At which biaxial strain in the (100) plane does Cd3PbSe4 (Cm) have a band gap of 0.821 eV, within 0.020 eV? Calculations with LDA in GPAW provide the answer. Runs exist for -2.4, -1.2, 0, +1.2 and +2.4 % and for no other settings, so the question has to be answered on this grid.

A first calculation at 0 % yields 0.892 eV. This value lies above the target. One run alone does not tell us in which direction to go, so we try +2.4 % next and obtain 0.751 eV. Drawing a straight line through the last two results, we expect the target near +1.2 %. We run the closest available setting, +1.2 %, and obtain 0.813 eV. Since this lies within the tolerance, no further runs are needed. In total the search took three runs.